Screening crystals that contain sodium by volume per atom

We look for a volume per atom of 15.023 Å³, within 0.900 Å³, among 11 crystals that contain sodium. The candidates are calculated one after the other with PBEsol, run in VASP. The mean atomic mass of every candidate is known beforehand and is shown below.

| candidate | mean atomic mass (u) |
|---|---|
| RbNaF2 (P4/mmm) | 36.61 |
| NaLiTe2 (P3m1) | 71.28 |
| Na2AlIn (F-43m) | 46.95 |
| Na2LiLu3Rh3Sb3 (Imm2) | 104.32 |
| RbNaBr2 (P4/mmm) | 67.07 |
| Na2TaNO6 (R32) | 33.69 |
| NaYGe2O6 (P4/mmm) | 35.31 |
| Na3AsSe3 (R3c) | 54.40 |
| NaSn2 (I4/mmm) | 86.80 |
| NaSi2N3 (Cmc2_1) | 20.20 |
| Ba4NaBi3O (I4/mcm) | 135.03 |

A trend from earlier results guides the choice. Among crystals that contain sodium, those whose mean atomic mass is higher mostly have a volume per atom that is larger.

Our first calculation is for Na2LiLu3Rh3Sb3. The volume per atom is 18.094 Å³.

That is too high, so next we pick a crystal with a lower mean atomic mass: NaSn2, at 86.80 u. It gives 26.939 Å³.

This is a setback. NaSn2 lands further from the target, contrary to the rule of thumb, which shows that the mean atomic mass is not the only factor. We keep searching. We are above the target, so the next crystal should have a lower mean atomic mass. RbNaF2 fits, with 36.61 u, and gives 18.423 Å³.

Too high. To bring the value down, we move to a lower mean atomic mass. The next candidate is NaSi2N3 with 20.20 u, and it gives 10.627 Å³.

Drawing a straight line through the last two results, we expect the target near a mean atomic mass of 29.45 u. The closest remaining candidate is Na2TaNO6 at 33.69 u, and it gives 14.418 Å³.

That is close enough to 15.023 Å³, and the search ends with this crystal.